Locating the strain along [0001] under uniaxial stress that yields the required transverse strain in MgSiO3 (R-3)

This entry records a search for the strain along [0001] under uniaxial stress that brings the transverse strain of MgSiO3 (R-3) to -0.20 %, with a tolerance of 0.02 %. Each run uses r2SCAN+rVV10 in the unnamed plane-wave code. Runs can be carried out at -2, -1, +1 and +2 %, and nowhere in between.

The initial calculation, at +2 %, returns -0.25 %. At this stage the result is too low. It is known that a crystal that is stretched in one direction usually shrinks across it, so the search moved to +1 %, which gave -0.13 %. The search stops here with no setting inside the tolerance. Between the neighbouring settings +1 % and +2 % the result passes -0.20 %, and a straight line through the two results reaches it at roughly +1.6 %. The closest actual result is that of +2 %, -0.25 %.